For Ba3Ti2SnO9 (P4/mmm), the pressure is varied until the volume per atom equals 13.32 Å³ within 0.06 Å³. Each run is a PBE calculation in VASP 6.6.1. The accessible settings are limited to 0, 4, 8 and 16 GPa.

Run 1 at 0 GPa: 13.65 Å³. The current value is too high. Since pressure lowers the volume per atom, the next run uses 4 GPa. It gives 13.31 Å³. This is within tolerance of the target, and the search ends.